Which biaxial strain in the (100) plane brings the volume per atom of Ba2HfTiO6 (Amm2) to 13.83 Å³? We accept anything within 0.05 Å³. To find out, we run PBEsol in VASP 6.6.1. There are runs at -2.4, -1.2, 0, +1.2 and +2.4 %. Those are the only settings we can use.

The first run is at +2.4 %. It gives 14.05 Å³. The value came out too high. What we know is that stretching a crystal usually gives it more volume. So +1.2 % is the sensible next step. It gives 13.82 Å³. This is close enough to 13.83 Å³. We are done, after two runs.